## Search among crystals that contain cadmium for a crystal with a set bulk modulus

Among 12 crystals that contain cadmium, a crystal with a bulk modulus of 52.25 GPa, within 2.00 GPa, is sought. Candidates are calculated one after the other with PBEsol in VASP 6.6.1.

The following table lists the formation energy of the candidates, taken from earlier calculations.

| candidate | structure | formation energy (eV/atom) |
|---|---|---|
| BeCd3Se2S2 | Cmm2 | -0.6331 |
| InCdBiTe | R3m | -0.1382 |
| CaCdGeP2 | P6_3mc | -0.4295 |
| Cs2CdSeSO6 | R3m | -1.4803 |
| CdCO3 | R-3c | -1.4196 |
| BeCdSeS | R3m | -0.6768 |
| Cd3HgS4 | Cm | -0.5069 |
| Be3Cd3Se5S | P3m1 | -0.5932 |
| Cd4TeSeS2 | Amm2 | -0.5129 |
| CdAgHCO3 | P-6m2 | -0.7361 |
| CdHg3Te4 | P-43m | -0.2005 |
| Zn2Cd3Hg3Se8 | Cmm2 | -0.4394 |

For crystals that contain cadmium, it is known from earlier results that a higher formation energy mostly goes with a lower bulk modulus. Candidates are chosen with this in mind.

A first calculation was made for Cd3HgS4, giving 61.08 GPa. Since the result was too high, CaCdGeP2 was chosen next for its higher formation energy of -0.4295 eV/atom. A value of 52.96 GPa was obtained. The result matches the target, 52.25 GPa, and this crystal is accepted. The search is completed after two runs.